This section looks for one among 11 crystals of space group R-3m with an effective electron mass of 0.25 mₑ, within 0.03 mₑ. Candidates are calculated one at a time with PBEsol in FLEUR. Before these calculations, the structures were relaxed with r2SCAN.

Earlier calculations give the band gap for every candidate. They are listed below.

| candidate | band gap (eV) |
|---|---|
| Sn2SeO3 | 1.61 |
| KICl2 | 2.03 |
| NaCuI2 | 1.43 |
| Li2HCl | 3.87 |
| K2BrCl | 4.44 |
| ZrGeO4 | 1.67 |
| NaCuBr2 | 1.15 |
| SrMgTe2 | 1.70 |
| LiAgCl2 | 2.36 |
| HfGeO4 | 1.62 |
| NaCuCl2 | 1.43 |

For crystals of space group R-3m, a larger band gap mostly goes with a larger effective electron mass. The search uses this as a guide.

First, SrMgTe2 is calculated. The result is 0.33 mₑ. The result is too high. The next candidate is NaCuI2, with a smaller band gap of 1.43 eV. It gives 0.39 mₑ. The value for NaCuI2 does not follow the rule of thumb. It moved away from the target. Other factors besides the band gap matter. The search continues. Since the value is too high, a crystal with a smaller band gap comes next. That is NaCuBr2, at 1.15 eV, and it yields 0.24 mₑ. The value is close enough to 0.25 mₑ. This crystal is therefore the answer.